Which of the crystals that contain niobium meets a target Debye temperature

The aim is to find, among 10 crystals that contain niobium, one with a Debye temperature of 368.93 K, give or take 10.00 K. Candidates are calculated one by one with r2SCAN in the unnamed plane-wave code. For every candidate, earlier calculations provide the volume per atom, listed below.

| candidate | volume per atom (Å³) |
|---|---|
| NbMo2 (I4/mmm) | 16.359 |
| Ta2NbC3 (I4/mmm) | 11.160 |
| NbMo (Cmme) | 16.718 |
| NbAlWC (P-6m2) | 13.825 |
| TiNbRhMo (F-43m) | 15.663 |
| TaNbV2C4 (P4/mmm) | 10.200 |
| Ta3NbC4 (P4/mmm) | 11.140 |
| Nb3AlC2 (P6_3/mmc) | 13.446 |
| Ta2NbP3 (P-3m1) | 16.132 |
| Nb3W (P4/mmm) | 17.356 |

For crystals that contain niobium, earlier data suggest the volume per atom and the Debye temperature mostly move in opposite directions: a larger volume per atom usually means a lower Debye temperature. This steers the search.

Candidate one is TiNbRhMo, and it gives 430.48 K. Too high, so the next pick has a larger volume per atom. That is NbMo, at 16.718 Å³, and it comes out at 373.17 K. This is the crystal we were looking for, found after two runs.